Among 13 point defects in crystals that contain tin, we search for one whose maximum gap near the Fermi level equals 1.6 eV to within 0.1 eV. Each candidate is calculated in turn with PBEsol in CP2K 2026.2.

For each candidate, the table below lists the distance to the site's neighbours obtained in earlier calculations.

```
candidate     crystal structure                                              defect  mean distance to neighbours (Å)
Si2Sn                      F222     10% Bi, +1.6% biaxial strain in the (110) plane                           2.7123
Si4Ge5Sn                     Cm                           B-doped, cell of 30 atoms                           2.1431
GeSnO4                     Cmmm                                            12.5% Ta                           1.9866
Sn2Pb4Te5Se                P3m1                          Ge-doped, cell of 36 atoms                           3.1202
ZrSiGeSnO8                   Pm                                             12.5% N                           2.0174
Si3SnO8                    Immm                                            8.33% Ga                           1.9663
SnS2                      Fd-3m                          Cl-doped, cell of 24 atoms                           2.8133
CdAg2SnSe2S2               Fmm2                          Br-doped, cell of 32 atoms                           2.8779
TiNiSn                    I-4m2  12.5% Nb, +0.75% biaxial strain in the (001) plane                           2.5653
SnSiO4                     P2_1                                             12.5% F                           1.8016
SnTe                  rock salt                                             12.5% S                           3.0676
Cd2SnO4                    Imma                          Bi-doped, cell of 28 atoms                           2.2956
Si5SnC6                    P3m1                                               5% Ga                           2.0241
```

Earlier results give a useful pointer here: among point defects in crystals that contain tin, those with a larger distance to the site's neighbours tend, in most cases, to have a smaller maximum gap near the Fermi level.

Starting with GeSnO4 with 12.5% Ta, we obtain a maximum gap near the Fermi level of 0.5 eV.

That falls short of the target, which points to a smaller distance to the site's neighbours. The next candidate is SnSiO4 with 12.5% F (1.8016 Å), and it yields 1.6 eV.

The search thus ends with this crystal, which matches the target of 1.6 eV within the tolerance. In total it took two runs.